Searching among crystals of 5 elements for a given effective hole mass

We search 9 crystals of 5 elements for an effective hole mass of 1.330 mₑ, within 0.070 mₑ, calculating one candidate at a time with PBE in VASP.

Earlier calculations provide the band gap for each of the candidates, which we collect in the table below.

```
candidate            band gap (eV)
Cs2SnI3BrCl2 (Cm)            0.744
RbCd2BO3F2 (R32)             2.197
CuAg2TeS3I (Cm)              0.729
ZrHfSiSnO8 (I-4m2)           3.389
SrLaTlWO6 (F-43m)            2.272
LiYZrHfO6 (I-4)              3.941
MgZn3Cd2Hg2Se8 (Cm)          0.416
CsYCdTe2Se (Cmcm)            1.547
Y2Sc3Al2InN8 (Pmm2)          0.728
```

Within crystals of 5 elements, those with a larger band gap have in earlier results mostly shown a larger effective hole mass, so the band gap serves as a guide when choosing among the candidates. MgZn3Cd2Hg2Se8 is calculated first, and its effective hole mass is 0.130 mₑ. Since the result is below the target, we turn to a crystal with a larger band gap, namely CsYCdTe2Se (1.547 eV). It gives 0.412 mₑ. The result is too low, so we pick SrLaTlWO6, which has a larger band gap of 2.272 eV. Its calculation gives 0.985 mₑ. That is too low, so the next candidate should have a larger band gap: ZrHfSiSnO8, with 3.389 eV, which gives 3.593 mₑ. After four runs, the search stops without finding the crystal it was meant to find. The rule behind the search and the values obtained so far place the wanted band gap between 2.272 eV and 3.389 eV, but no remaining candidate has a band gap in that range. Of the crystals computed, SrLaTlWO6 came closest, with 0.985 mₑ.